Which biaxial strain in the (001) plane gives GeSnO4 (P2_1/c) a strain normal to the plane of 0.494 %, to within 0.070 %? This is determined by calculations with rigid-ion Morse in LAMMPS. Calculations are limited to -1, -0.5, +0.5 and +1 %.

Starting at -1 % gives 0.695 %.

Because a crystal that is stretched in a plane usually gets thinner across it, a value that is too high calls for a move toward +0.5 %. That run gives -0.334 %.

The last two results, joined by a straight line, reach the target at about -0.71 %. At -0.5 %, the nearest available setting, the result is 0.348 %.

The target, 0.494 %, lies between the results for -1 % and -0.5 %, which are adjacent settings. Both miss the tolerance. Closest: -0.5 % (0.348 %). A straight line between the two points gives about -0.71 %.